# Search over share of Ga replaced by In for a chosen in-plane Young's modulus of AlGaTe2 (single layer)

This search looks for the share of Ga replaced by In at which the in-plane Young's modulus of AlGaTe2 (single layer) equals 53 N/m within 1 N/m. Each run is a PET-OMat-S+D3(BJ) calculation in UPET. The available settings are 0, 33.3, 66.7 and 100 %. I cannot run the calculation at any other value.

At 0 %, the first calculation yields 57 N/m.

Because the first run, at the end of the range, gave a value that was too high, I could only move in one direction. I chose 33.3 % and obtained 53 N/m. The value is within the tolerance, which completes the search in two runs.